The task: find the pressure that gives KH (rock salt) a Poisson's ratio of 0.2538, within 0.0060. We calculate with LDA in VASP 6.6.1. The runs exist for 0, 1.5, 3 and 6 GPa, and for no other settings.

Run one uses 0 GPa and yields 0.2111. With the first run placed at the extreme end of the range and its result too low, the search could only move in one direction. 1.5 GPa was therefore tried next, giving 0.2507. This meets the target of 0.2538. The search ends.